Picking a crystal by volume per atom from crystals that contain indium

Question: which of the 13 crystals that contain indium has a volume per atom of 10.936 Å³, within 0.900 Å³? I calculate the volume per atom with MACE-MPA-0 in MACE 0.3.16, one candidate at a time. The candidates with their known mean atomic mass:

```json
[
  {"candidate": "InCu7O4", "structure": "P2/m", "mean atomic mass (u)": 52},
  {"candidate": "GaIn2BiSb2", "structure": "Imm2", "mean atomic mass (u)": 125},
  {"candidate": "ZnIn2SnO6", "structure": "P-6m2", "mean atomic mass (u)": 51},
  {"candidate": "CaIn2Se4", "structure": "I-42m", "mean atomic mass (u)": 84},
  {"candidate": "InAgSe2", "structure": "I-42d", "mean atomic mass (u)": 95},
  {"candidate": "InPtSn", "structure": "Pmmn", "mean atomic mass (u)": 143},
  {"candidate": "YAl3InN5", "structure": "Imm2", "mean atomic mass (u)": 35},
  {"candidate": "AlIn2AsP2", "structure": "P3m1", "mean atomic mass (u)": 66},
  {"candidate": "Al2InCuO4", "structure": "P-6m2", "mean atomic mass (u)": 37},
  {"candidate": "In4Au4SnSb3", "structure": "Amm2", "mean atomic mass (u)": 144},
  {"candidate": "GaInAsP", "structure": "P1", "mean atomic mass (u)": 73},
  {"candidate": "Al2GaInS6", "structure": "R3", "mean atomic mass (u)": 43},
  {"candidate": "Li4In2CoAu", "structure": "R3m", "mean atomic mass (u)": 64}
]
```

In earlier results for crystals that contain indium, mean atomic masses and volumes per atom mostly rise together, a higher mean atomic mass with a larger volume per atom. That guides which candidate I try.

1. I begin with InAgSe2 and get 29.148 Å³.
2. That is above the target. I move to a lower mean atomic mass and take Al2InCuO4 (37 u), which gives 11.435 Å³.

This is the crystal sought. Search finished after two runs.